## Zr2SN2 (P-3m1): solving for the biaxial strain in the (11-20) plane at a wanted minimum optical phonon frequency

Target: minimum optical phonon frequency of Zr2SN2 (P-3m1) equal to 163.6 cm⁻¹ within 0.6 cm⁻¹, varying biaxial strain in the (11-20) plane. Method PBEsol, code VASP 6.6.1. Only -2.4, -1.2, 0, +1.2 and +2.4 % can be run, and nothing in between.

I began at 0 % and got 161.6 cm⁻¹.

Too low. With a single point the direction is unknown, so a second run at +2.4 %: 149.9 cm⁻¹.

Reversing direction to -1.2 % gives 163.5 cm⁻¹.

That is within the tolerance of the target, so the search stops here after three runs.

Below is the complete record of runs, in chronological order.

| strain (%) | min. optical phonon at Γ (cm⁻¹) |
|---|---|
| 0 | 161.6 |
| 2.4 | 149.9 |
| -1.2 | 163.5 |